Search of films with (001) faces for a wanted electron affinity

Here the task is to pick, out of 11 films with (001) faces, one whose electron affinity is 2.00 eV, within 0.10 eV. Each candidate is run separately with HSEsol in VASP. The crystal structures had been relaxed with PBEsol before these calculations.

The table below lists the band gap of each candidate, as known from earlier calculations.

\begin{tabular}{lrrr}
\hline
candidate & crystal structure & film & band gap (eV) \\
\hline
SiGe(001) & Pmma & 11.1 Å, H-capped & 1.8 \\
SnO2(001) & rutile & 8.0 Å & 2.1 \\
BeO(001) & P4\_2/mnm & 4.0 Å & 6.4 \\
HfTiO4(001) & P2/c & 7.6 Å & 3.8 \\
MgHfTiO5(001) & C2/m & 10.1 Å & 3.3 \\
TaAlTeO3(001) & – & 10 Å, Te at the surface & 0.6 \\
BaH2(001) & Pnma & 15.5 Å & 3.4 \\
TaAlSeO3(001) & – & 10 Å, Se at the surface & 1.9 \\
ZnO(001) & rock salt & 6.4 Å & 2.3 \\
InI(001) & – & 12 Å, In at the surface & 2.0 \\
K2In3I5(001) & – & 12 Å, K at the surface & 2.6 \\
\hline
\end{tabular}

Among films with (001) faces, a larger band gap mostly goes with a smaller electron affinity, at least in earlier results. That is a useful guide here. For InI(001), the first candidate, the calculation gives 3.55 eV. Since the result is above the target, I picked HfTiO4(001), with a larger band gap of 3.8 eV, and got 3.30 eV. To bring the value down, BeO(001) is next, as its band gap is larger (6.4 eV). The result is 1.61 eV. After three runs, I have to report no hit. The guiding rule, together with what the runs gave, puts the band gap of the wanted crystal between 3.8 eV and 6.4 eV, with 2.00 eV as the aim. No candidate left untried falls there. Nearest was BeO(001), with 1.61 eV.